Selecting from films that contain rhodium by density of states near the Fermi level

This record asks which of 9 films that contain rhodium has a density of states near the Fermi level of 1.1 states/eV per atom, to within 0.1 states/eV per atom. The density of states near the Fermi level is calculated for one candidate at a time with PBE in VASP. Values of mean nearest-neighbour distance from earlier calculations are listed for every candidate below.

```
candidate       crystal structure                     film  mean nearest-neighbour distance (Å)
CoRhAs(010)                  Pnma                    3.8 Å                                2.421
Pt2Rh(0001)             CdI2 type                   13.6 Å                                2.740
Cu2Rh3Re5(110)                  –  10 Å, Cu at the surface                                2.596
Co2Rh(010)                   Immm                    9.0 Å                                2.507
RhIr(110)                    Pmmm                    6.7 Å                                2.666
RhIrO4(010)                  Cmmm                    6.4 Å                                1.969
Al2PtRh(110)               P4/mmm                    4.4 Å                                2.559
CoRh(110)                  P4/mmm                    5.6 Å                                2.473
CoRh3Si4(010)                   –   9 Å, Co at the surface                                2.330
```

Earlier work on films that contain rhodium suggests that their mean nearest-neighbour distances and densities of states near the Fermi level mostly rise together, a larger mean nearest-neighbour distance going with a higher density of states near the Fermi level. That guided the selection here.

RhIrO4(010) is calculated first and gives 0.7 states/eV per atom.

Too low. Moving to a larger mean nearest-neighbour distance, the search takes CoRh3Si4(010), at 2.330 Å, which returns 0.4 states/eV per atom.

The rule of thumb fails for CoRh3Si4(010): its result is further from the target than before. Mean nearest-neighbour distance therefore cannot be the only factor, and the search continues. As the result falls short of the target, the next candidate has a larger mean nearest-neighbour distance. Cu2Rh3Re5(110) (2.596 Å) yields 1.2 states/eV per atom.

This crystal meets the target within the tolerance, and the search finished after three runs.